The question for Ca3SbN (Pm-3m) is this: at which biaxial strain in the (111) plane does its band gap come to 0.68 eV, within 0.01 eV? Calculations with r2SCAN in VASP will tell us. We should keep in mind that runs are possible only at -3, -2, -1 and 0 %.

We begin at -2 %, where the calculation yields 0.63 eV. We are below the target and need a second point to see which way to go. At 0 % the calculation gives 0.72 eV. If we draw a straight line through the last two results, it meets the target at roughly -0.9 %. We therefore run at -1 %, the closest setting available, and obtain 0.68 eV. That falls within the tolerance, so no further runs are needed, and the search is complete after three runs.